**Setting the electronic permittivity of BaS (rock salt) by strain along [001] under uniaxial stress**

Target: an electronic permittivity of 5.020 for BaS (rock salt), within 0.004. Setting: strain along [001] under uniaxial stress. Method: PBEsol in VASP. The available settings are limited to -2, -1, 0, +1 and +2 %.

We start at -1 %, which gives 5.087. Since the result is above the target and one run cannot show the way, the next run is at 0 %. It comes out at 5.064. Drawing a straight line through the last two results puts the target near +1.9 %. We run the nearest available setting, +2 %, and get 5.022. That is within tolerance of the target, so the search stops here after three runs.